For BN (P-6m2), which share of N replaced by C gives a gap between filled and empty levels of 1.13 eV? A result within 0.04 eV counts. We find out with r2SCAN+rVV10 in the unnamed plane-wave code. The calculations can be done at 0, 3.12, 5.56 and 12.5 %. No other settings are available.

At 12.5 %, the first run gives 0.74 eV. The first run sat at one end of the settings, and the value was too low. There is nowhere to go but the other way. So the next run uses 5.56 %, which gives 1.02 eV. From the last two runs, a linear estimate puts the target at about 2.8 %. We take 3.12 %, the closest available. It gives 1.12 eV. Target met: 3.12 % gives 1.12 eV. In total we made three runs.